We determine the pressure at which the Fermi velocity of TaSe2 (R3m) reaches 2.729 ×10⁵ m/s to within 0.020 ×10⁵ m/s, using r2SCAN+D3(BJ) calculations in GPAW. No settings other than 0, 2, 4, 6 and 8 GPa were included in the calculations.

At 2 GPa, the first run returns 2.825 ×10⁵ m/s. This exceeds the target, and a single run does not indicate the direction of change, so a second run is performed at 4 GPa, giving 2.937 ×10⁵ m/s. From a linear estimate through the last two points, the target should lie at roughly 0.3 GPa. At 0 GPa, the closest available setting, we obtain 2.729 ×10⁵ m/s. The result agrees with 2.729 ×10⁵ m/s to within the tolerance, so the search ends here, after three runs in total.